This search asks at which share of Si replaced by Ge the formation energy of Al8Si3C3 (Cm) reaches 0.1193 eV/atom, within 0.0030 eV/atom. PET-MAD-S 1.6 calculations in UPET answer it. A run is possible at 0, 33.3, 66.7 and 100 %, and at no setting in between or beyond.

At 100 %, the first calculation yields 0.0665 eV/atom. The search opens at the extreme setting, and the result falls short of the target. Settings on one side are all that is left, and the next run, at 66.7 %, yields 0.0786 eV/atom. The result approaches the target but stops short, so we push on to 33.3 % and get 0.0954 eV/atom. That step points the right way but falls short, so we go further, to 0 %, which yields 0.1178 eV/atom. With this result inside the tolerance, the search is complete.